Identifying a crystal with a target bulk modulus among crystals of space group Imm2

We sought, among 8 crystals of space group Imm2, a crystal with a bulk modulus of 230 GPa to within 4 GPa. Candidates were calculated one after another with SevenNet-0 using SevenNet 0.13.0.

The mean nearest-neighbour distance of each candidate, known from earlier calculations, is listed in the following table.

\begin{tabular}{lr}
\hline
candidate & mean nearest-neighbour distance (Å) \\
\hline
HfWSiGeO8 & 1.873 \\
Zn4Cd3O7 & 2.055 \\
AlGaCu2O4 & 1.897 \\
AlGa2SbAs2 & 2.525 \\
Ga5As4P & 2.447 \\
Si2Ge3Sn & 2.470 \\
GaIn2As2N & 2.280 \\
CoNiCu2 & 2.494 \\
\hline
\end{tabular}

Earlier results establish a tendency within crystals of space group Imm2: those with a larger mean nearest-neighbour distance mostly have a lower bulk modulus. The candidates were chosen with this in mind. The calculation for CoNiCu2, taken first, gives 155 GPa. As the result falls short of the target, we turned to a crystal with a smaller mean nearest-neighbour distance, namely GaIn2As2N (2.280 Å), which yields 52 GPa. Contrary to the rule of thumb, the result for GaIn2As2N moved away from the target, indicating that the mean nearest-neighbour distance is not the only factor. To raise the result, we selected a crystal with a smaller mean nearest-neighbour distance: HfWSiGeO8, at 1.873 Å. Its calculation yields 230 GPa. As this value matches the target within the tolerance, the search ends with this crystal, after three runs in total.